To find which of 14 crystals of space group P3m1 has a Fermi velocity of 4.3 ×10⁵ m/s within 0.1 ×10⁵ m/s, candidates are calculated one at a time with PBEsol in VASP. Earlier calculations provide the mean nearest-neighbour distance for all candidates, shown in the table.

```
candidate  mean nearest-neighbour distance (Å)
Ni2BrN                                  1.9611
EuSnN2                                  2.1462
EuGeN2                                  1.9877
EuSiN2                                  1.8765
AlCoAg2                                 2.5643
CoNiPd2                                 2.4954
MoGeSnC                                 2.1566
FeMoAsP                                 2.3189
TiSnTe                                  2.7545
NbVC                                    2.0764
VFeC                                    1.9277
NbCrN2                                  1.9071
NiIr                                    2.5057
ZrNbCN                                  2.2378
```

Among crystals of space group P3m1, a larger mean nearest-neighbour distance has mostly gone with a higher Fermi velocity in earlier results, and the search uses this as a guide.

For the first candidate, EuSiN2, the result is 1.4 ×10⁵ m/s.

Too low, so NiIr is tried next, with a larger mean nearest-neighbour distance of 2.5057 Å. Its result is 2.5 ×10⁵ m/s.

That is too low, so a crystal with a larger mean nearest-neighbour distance comes next: TiSnTe, whose mean nearest-neighbour distance is 2.7545 Å. It gives 4.3 ×10⁵ m/s.

Since the value is within the tolerance, this crystal is the answer, and no further crystals need to be checked.